The volume per atom of NaLi2Pb (Heusler) depends on the share of Pb replaced by Hg, and the task is to find the setting at which it equals 20.386 Å³ within 0.060 Å³. All calculations use r2SCAN in VASP 6.6.1. The calculations are possible at the settings 0, 25, 50, 75 and 100 % and at no others.

Starting at 50 %, the calculation returns 20.710 Å³. The result so far is too high, but with only one point the direction of change is not yet known. A second run at 75 % gives 20.354 Å³.

This is within the tolerance, and the search ends here after two runs. An interpolation between the calculated points suggests that the value of 20.386 Å³ itself corresponds to about 72.8 %.